### Which of the films that contain lithium has the electron affinity we want

The task is to find, among 12 films that contain lithium, one with an electron affinity of 0.9 eV, give or take 0.1 eV. Candidates are calculated one by one with HSE06@PBE in GPAW 26.7.0. The crystal structures had already been relaxed with r2SCAN before these calculations were made. The table that follows sets out the band gap for each candidate, taken from earlier calculations.

| candidate | crystal structure | film | band gap (eV) |
|---|---|---|---|
| Li3AlGa2Se3S3(010) | Cm | 16.5 Å | 2.0 |
| LiNbO3(11-20) | R3c | 10.3 Å | 5.1 |
| LiBC(11-20) | P6_3/mmc | 8.2 Å | 1.8 |
| Li2GePbS4(100) | I-42m | 16.2 Å | 2.7 |
| LiInO2(110) | I4_1/amd | 4.6 Å | 2.5 |
| Li2S(110) | antifluorite | 8.1 Å | 4.5 |
| Na5LiC6(010) | Imm2 | 18.2 Å | 4.5 |
| Li9Bi2Sb(001) | Immm | 7.0 Å | 1.0 |
| BaLi2GeS4(100) | I-42m | 16.7 Å | 3.2 |
| NaLiSiH6(110) | F-43m | 5.0 Å | 3.2 |
| LiBO2(010) | P2_1/c | 8.7 Å | 6.9 |
| Li2Se(110) | antifluorite | 17.0 Å | 3.9 |

Looking at earlier results for films that contain lithium, a larger band gap generally comes with a smaller electron affinity. This trend, limited to films that contain lithium, shapes the search.

1. The search opens with Li3AlGa2Se3S3(010), and the result is 4.0 eV.
2. Since the value is above the target, a crystal with a larger band gap comes next. LiBO2(010), whose band gap is 6.9 eV, yields 0.9 eV.

This crystal is the one the search set out to find.